The runs below search for the share of Zn replaced by Ag that gives Zn (hcp) a mean nearest-neighbour distance of 2.901 Å, allowing 0.010 Å either way. They were done with r2SCAN in VASP. Calculations exist at 12.5, 62.5, 75 and 100 %. Settings in between were not run.

The first run, at 62.5 %, gives 2.788 Å. The value is below the target, and a single run does not show the direction to take. A second run at 100 % gives 2.904 Å.

The result is within the tolerance, so the search stops here. Interpolated between the runs, the point where the value is exactly 2.901 Å lies at about 99.0 %.